For TiTaN (P4/nmm), the question is which biaxial strain in the (100) plane brings the mean nearest-neighbour distance to 2.216 Å, within 0.001 Å. This is answered by calculations with PBE in VASP. Runs are limited to -1, -0.5, 0, +0.5 and +1 %, and no intermediate settings are available.

Starting at −1 %, we obtain 2.212 Å. So far the value is too low. It is known that stretching a crystal usually moves its atoms apart. The search therefore moves to −0.5 %, which gives 2.216 Å. With this, the target of 2.216 Å is met within the tolerance, and the search stops here.